### Finding the strain along the line at right angles to a shortest lattice vector under uniaxial stress at which GaInSeS (single layer) reaches a target minimum direct gap

We want a minimum direct gap of 1.43 eV for GaInSeS (single layer), within 0.01 eV. The setting to change is the strain along the line at right angles to a shortest lattice vector under uniaxial stress. All runs are revPBE calculations in FLEUR. Before these calculations, all structures had been relaxed with PBE. The choice is limited to 0, +1.2, +2.4 and +4.8 %. A run at a setting in between is not possible.

The first setting is +2.4 %. It gives 1.33 eV.

Too low. With only one point, the direction is unclear. A run at +1.2 % gives 1.38 eV.

A linear estimate puts the target at about 0.0 %. We choose the nearest setting, 0 %. The run gives 1.43 eV.

The result at 0 %, 1.43 eV, lies within the tolerance. We stop after three runs.